### Finding the share of As replaced by P that gives Ga5InSb3As3 (Cm) a target density

At which share of As replaced by P does the density of Ga5InSb3As3 (Cm) come to 5.405 g/cm³, within 0.020 g/cm³? To answer this, WC calculations are run in SIESTA at several settings. Runs are available only at the following settings: 0, 33.3, 66.7 and 100 %.

The starting point is 33.3 %, and the result there is 5.279 g/cm³. The value is too low. Since one run alone does not tell which direction raises it, a second run follows at 66.7 %, giving 5.150 g/cm³. A straight line through the last two runs reaches the target at about 1 %. The nearest available setting is 0 %, which gives 5.401 g/cm³. This value matches 5.405 g/cm³ within the tolerance, which ends the search.